Which biaxial strain in the (001) plane brings the density of InAg (P4/mmm) to 8.91 g/cm³ within 0.01 g/cm³? r2SCAN+D4 runs in VASP decide it. The settings are limited to 0, +1.2, +2.4 and +3.6 %.

Beginning at 0 %: 9.18 g/cm³.

The result so far is too high, and stretching a crystal usually lowers its density. +2.4 % is therefore next and gives 8.99 g/cm³.

The last two points, joined by a straight line, give about +3.4 %. Closest available is +3.6 %, giving 8.91 g/cm³.

This lies within tolerance. No further runs are needed.